### Tuning the mean nearest-neighbour distance of Ag6Mo (Fm-3m) by strain along [111] under uniaxial stress

We search for the strain along [111] under uniaxial stress that brings the mean nearest-neighbour distance of Ag6Mo (Fm-3m) to 2.8428 Å. The tolerance is 0.0010 Å. All runs use EAM in LAMMPS. The settings available for runs are -1.5, -1, -0.5 and 0 %, and no others.

The search begins with a run at −1 %, which gives 2.8507 Å.

The current value is too high. The next setting follows from physics, because stretching a crystal usually moves its atoms apart. We choose −1.5 %. It yields 2.8428 Å.

This result meets the target. The search stops after two runs.